For Cu3AsP (Pmm2), which share of Cu replaced by Pd gives a density of 7.33 g/cm³, within 0.09 g/cm³? Each run is a PBEsol calculation in GPAW. Only the following settings are available: 0, 16.7, 66.7, 83.3 and 100 %.

First run: 83.3 %, giving 7.66 g/cm³.
Too high. A single run cannot tell which way to go. The next run is at 100 %: 7.95 g/cm³.
The last two runs define a straight line. It hits the target near 64 %. The run at 66.7 %, the nearest setting, gives 7.39 g/cm³.
This lies within the tolerance. The search ends.